Task: find the pressure that gives Cd5Te3Se2 (I-4m2) a volume per atom of 32.789 Å³, within 0.100 Å³. The answer comes from PET-OMat-S calculations done in UPET. Only 0, 1, 2, 3 and 4 GPa are possible as settings for the runs.

A first run at 0 GPa gives 33.659 Å³. The current result is too high, and pressure lowers the volume per atom. The search therefore continues with 2 GPa, which gives 32.116 Å³.

Drawing a straight line through the last two results puts the target near 1.1 GPa. The next run is at 1 GPa, the nearest setting available, and gives 32.836 Å³. That lies within the tolerance around the target of 32.789 Å³. The search stops here.